I searched for the pressure at which the volume per atom of Co3Pd2PtO6 (C2/m) is 10.287 Å³, give or take 0.020 Å³, using PBE in VASP. Keep in mind that the calculations can only be done at 0, 2.5, 5 and 10 GPa.

The first run, at 0 GPa, gave 10.531 Å³. With the current value too high, and given that pressure lowers the volume per atom, the sensible next step was 2.5 GPa. It produced 10.406 Å³.

A straight line through the last two runs reaches the target at about 4.9 GPa. The nearest setting available is 5 GPa, which gave 10.290 Å³. With that, the target of 10.287 Å³ is met within the tolerance, and the search is done.